The question is at which biaxial strain in the (0001) plane the volume per atom of Co5CuAg2 (P3m1) reaches 11.83 Å³, within 0.02 Å³. I answered it with PBEsol calculations in VASP. Only -2.25, -1.5, -0.75 and 0 % are available as settings for the runs.

A first calculation at -0.75 % returns 12.08 Å³.
So far the value is too high. The next setting follows from the fact that stretching a crystal usually gives it more volume, which points to -1.5 %. Its result is 11.96 Å³.
A straight line through the last two runs reaches the target at about -2.31 %. The nearest available setting is -2.25 %, which gives 11.84 Å³.
That is within the tolerance, so the search stops here.